# Searching crystals of space group Pbcn that contain oxygen for a wanted lattice parameter b

Sought is a crystal among 11 crystals of space group Pbcn that contain oxygen whose lattice parameter b lies within 0.03 Å of 5.02 Å. Calculations use r2SCAN in VASP, one candidate after another. For all candidates, the mean atomic mass is given below:

| candidate | mean atomic mass (u) |
|---|---|
| GeO2 | 34.88 |
| SnO2 | 50.24 |
| SiO2 | 20.03 |
| PbO2 | 79.73 |
| HfO2 | 70.16 |
| In2O3 | 55.53 |
| Sc2O3 | 27.58 |
| Al2O3 | 20.39 |
| Y2O3 | 45.16 |
| Ga2O3 | 37.49 |
| ZrO2 | 41.07 |

Earlier results for crystals of space group Pbcn that contain oxygen show that those with a higher mean atomic mass mostly have a larger lattice parameter b. This guides the choice of the next candidate.

1. The search begins with In2O3, which gives 5.53 Å.
2. That is too high, so a crystal with a lower mean atomic mass comes next: Sc2O3, with a mean atomic mass of 27.58 u. It gives 5.35 Å.
3. Above the target: a lower mean atomic mass is needed, and SiO2, at 20.03 u, gives 5.03 Å.

This is the crystal that was looked for, so the search ends here.